Finding the strain along [0001] under uniaxial stress that gives TeSeO6 (R-3) a chosen band gap

For TeSeO6 (R-3), the band gap should reach 1.637 eV, within 0.010 eV. The task is to find the strain along [0001] under uniaxial stress at which this happens. Each run is a TASK calculation in VASP 6.6.1. These calculations start from structures that had already been relaxed with r2SCAN. The calculations can only be done at -1.2, 0, +1.2 and +2.4 %.

The first run, at 0 %, gives 1.842 eV.

This is too high. One result is not enough to tell which way to change the setting. I therefore tried +2.4 %, which gives 1.634 eV.

This is within the tolerance. The search is complete.